We searched among 17 crystals of four elements for one with an effective hole mass of 0.399 mₑ, within 0.060 mₑ, calculating the effective hole mass with LDA in the unnamed code for one candidate at a time.

Values of the minimum direct gap for all candidates are available from earlier calculations and are listed below.

| candidate | structure | minimum direct gap (eV) |
|---|---|---|
| TaPb2BiO6 | Amm2 | 1.593 |
| LuScAl2O6 | I-42m | 3.001 |
| SrAl2SnO6 | I-42m | 1.026 |
| Zn2HgSeS2 | Cm | 0.686 |
| YInCdO4 | R3m | 1.069 |
| BaHf2PbO6 | I4mm | 3.737 |
| Al6Sb3As2P | P3m1 | 0.465 |
| Mg2ZnCdO4 | P3m1 | 0.992 |
| MgZn3Pb2Se6 | P31m | 0.548 |
| Y2ScInN4 | R-3m | 1.379 |
| RbVCrO6 | Imma | 1.002 |
| BaBiClO2 | Cmcm | 3.295 |
| MgZrAl2O6 | R32 | 3.847 |
| Mg6TeSe3S2 | P3m1 | 1.414 |
| LaYNb2O8 | C2 | 3.691 |
| Ca2TaBiO6 | I4/m | 2.342 |
| NaLaZr2O6 | Cm | 3.529 |

For crystals of four elements, a larger minimum direct gap has mostly been found alongside a larger effective hole mass in earlier results, which informed the order in which candidates were examined.

1. The search started with NaLaZr2O6, whose effective hole mass comes out as 1.426 mₑ.
2. As the value lies above the target, the search continued with Mg6TeSe3S2, which has a smaller minimum direct gap of 1.414 eV and gives 0.472 mₑ.
3. Going by a linear estimate through the last two results, the target lies at a minimum direct gap near 1.252 eV. Among the remaining crystals, Y2ScInN4 is closest with 1.379 eV, and it gives 0.551 mₑ.
4. Unexpectedly in light of the rule of thumb, Y2ScInN4 brings the value further from the target, implying that more than the minimum direct gap is involved. We then continued the search. As the value lies above the target, the search continued with YInCdO4, which has a smaller minimum direct gap of 1.069 eV and gives 1.843 mₑ.
5. The result for YInCdO4 did not follow the expected trend and moved away from the target, a reminder that the minimum direct gap is not all that matters. The search went on from there. As the value lies above the target, the search continued with Al6Sb3As2P, which has a smaller minimum direct gap of 0.465 eV and gives 0.261 mₑ.
6. A straight line through the last two results puts the target at a minimum direct gap of about 0.518 eV. Of those left, MgZn3Pb2Se6 comes nearest (0.548 eV), and it gives 0.440 mₑ.

This crystal is therefore the one sought, and the search ended after six runs.